Calculations with optB86b-vdW, performed in VASP 6.6.1, are used to determine the biaxial strain in the (001) plane at which Co2Ni2Si3Ge (Pm) attains a density of 6.78 g/cm³, within 0.01 g/cm³. The setting can take only the values -1.5, -1, -0.5 and 0 %, and no others are available for calculation.

The initial run is made at 0 % and gives 6.67 g/cm³.

At this stage the result was too low. It is known that stretching a crystal usually lowers its density. Accordingly, the search moved to −1 %, where the calculated value was 6.74 g/cm³.

The straight line through the two most recent points crosses the target at about −1.57 %. A run at −1.5 %, the nearest available setting, gives 6.78 g/cm³.

As this is within the tolerance of the target value, no further runs were made. The search required three runs.

The following table gives all runs in order of execution.

```
strain (%)  density (g/cm³)
0                      6.67
−1                     6.74
−1.5                   6.78
```